Among 14 crystals of four elements, one is sought whose effective hole mass lies within 0.080 mₑ of 1.307 mₑ. Candidates are calculated one after the other, using LAK in VASP 6.6.1.

For each candidate, the band gap is known from earlier calculations. The values follow.

| candidate | structure | band gap (eV) |
|---|---|---|
| ScAl2B3N6 | P31m | 4.20 |
| Li2Al3AgTe6 | P31m | 0.87 |
| Sr2ZrTiO6 | Fm-3m | 3.01 |
| KScTi2O6 | Pmm2 | 3.45 |
| CsCdBrCl2 | P4/mmm | 2.34 |
| Sc2InB2N5 | R-3m | 0.87 |
| ThHfSi2O8 | I-4m2 | 5.25 |
| NaGeNO | R3m | 0.76 |
| BaCdC2O6 | R-3m | 3.51 |
| In4SbAsP2 | P-42m | 0.34 |
| Ga4SbAs2P | P-42m | 0.66 |
| Cd4SiSnO8 | P2/m | 1.23 |
| HfTiPb2O6 | Amm2 | 3.22 |
| La2ScBiO6 | Fm-3m | 0.46 |

Earlier results for crystals of four elements show that a larger band gap mostly goes with a larger effective hole mass. This guides the choice of candidates. The search starts with CsCdBrCl2. The result is 0.620 mₑ. The result is below the target. The next candidate should have a larger band gap. Sr2ZrTiO6, at 3.01 eV, gives 1.264 mₑ. This crystal is the one sought. The search ends.